# Search over pressure for a chosen density of NiSb (NiAs type)

The task is to find the pressure at which NiSb (NiAs type) has a density of 10.0 g/cm³, to within 0.1 g/cm³. I use WC in Quantum ESPRESSO 7.5 for the runs. In this workflow I am limited to the settings 0, 5, 10, 15 and 20 GPa.

My first run is at 0 GPa and gives 8.8 g/cm³.

So far the result has been too low. Pressure raises the density, which is why I chose 10 GPa for the next run. The result was 9.4 g/cm³.

A linear estimate from the last two runs puts the target near 20.0 GPa, so I run at 20 GPa, the closest setting available. It gives 9.9 g/cm³.

With that, the target is met and no further runs are needed.